Which of 12 films that contain bismuth has an ionisation energy of 7.523 eV, within 0.080 eV? I calculate the ionisation energy with PBE in GPAW 26.7.0, one candidate at a time.

The band gap of each candidate is known from earlier calculations and is listed below.

| candidate | crystal structure | film | band gap (eV) |
|---|---|---|---|
| CdBiS2Br(100) | C2/m | 19.9 Å | 0.76 |
| Mg3Bi2(11-20) | P-3m1 | 4.7 Å | 1.06 |
| Al2BiAs(11-20) | R3m | 4.3 Å | 1.56 |
| InBi(110) | zinc blende | 9.7 Å | 0.19 |
| TaBiO4(110) | I4_1/amd | 5.3 Å | 3.10 |
| Ga2BiAs(11-20) | P3m1 | 6.5 Å | 0.29 |
| BiS2(001) | C2/m | 22.0 Å | 1.18 |
| Ge2BiSbTe5(010) | Cm | 9.2 Å | 0.00 |
| ZnBi(010) | Pbca | 8.1 Å | 0.27 |
| BiSbO4(010) | Cmmm | 7.4 Å | 1.65 |
| SrMg2Bi2(11-20) | P-3m1 | 9.7 Å | 0.74 |
| NaBiS2(010) | Fdd2 | 8.8 Å | 1.23 |

For films that contain bismuth, a larger band gap has mostly gone with a higher ionisation energy in earlier results, and this guided my choice.

1. I start with InBi(110), whose ionisation energy comes out at 4.164 eV.
2. The result is too low. I move to a larger band gap and try TaBiO4(110) (3.10 eV), which gives 7.468 eV.

This is the crystal I was looking for.